The following runs, performed with PET-MAD-S 1.6 in UPET, seek the share of Ge replaced by C that brings the density of Si3Ge (R-3) to 3.248 g/cm³, with a tolerance of 0.020 g/cm³. Calculations are available only at the following settings: 0, 25, 50, 75 and 100 %.

Starting at 25 %, the value obtained is 3.374 g/cm³.

The value is too high, and one run alone does not indicate how the setting should change. A second calculation at 75 % yields 3.150 g/cm³.

Linear estimation from the two latest results suggests a setting of about 53 %. The nearest one available, 50 %, returns 3.237 g/cm³.

With this result inside the tolerance, the search is complete after three runs.